Finding a target elastic constant C44 among crystals of space group P-4m2 that contain palladium

The aim is to find, among 12 crystals of space group P-4m2 that contain palladium, one with an elastic constant C44 of 85.09 GPa, within 3.00 GPa. Candidates are calculated one by one with PET-OMat-S in UPET.

The table lists the formation energy of every candidate, taken from earlier calculations.

\begin{tabular}{lr}
\hline
candidate & formation energy (eV/atom) \\
\hline
NiPd2IrGe2 & -0.388 \\
FeNi3PdPt3 & -0.129 \\
AlFeNi3Pd3 & -0.267 \\
AlFeCo3Pd3 & -0.154 \\
Fe3Pd3Pt2 & -0.130 \\
Sc2Pd3Ru3C2 & -0.272 \\
FeNi3Pd3Pt & -0.048 \\
MnCo2Ni4Pd & 0.006 \\
NiPd2PtSi2 & -0.570 \\
Hf2CoPd3Si4 & -0.693 \\
NiPd2RuGe2 & -0.316 \\
MnCoNi3Pd3 & -0.036 \\
\hline
\end{tabular}

For crystals of space group P-4m2 that contain palladium, previous results link a higher formation energy to a higher elastic constant C44 in most cases, which informs the next choice. For Sc2Pd3Ru3C2, the first candidate, the elastic constant C44 comes out as 23.55 GPa. Too low. The next choice is MnCo2Ni4Pd, whose formation energy is higher at 0.006 eV/atom. It yields 116.79 GPa. The straight line through the last two results reaches the target at a formation energy of about -0.089 eV/atom, and FeNi3PdPt3 (-0.129 eV/atom) is closest among those left. It gives 96.30 GPa. A straight line through the last two results puts the target at a formation energy of about -0.203 eV/atom. Of the remaining candidates, AlFeCo3Pd3 comes nearest, with -0.154 eV/atom. It gives 85.38 GPa. This is the crystal sought, and the search ends.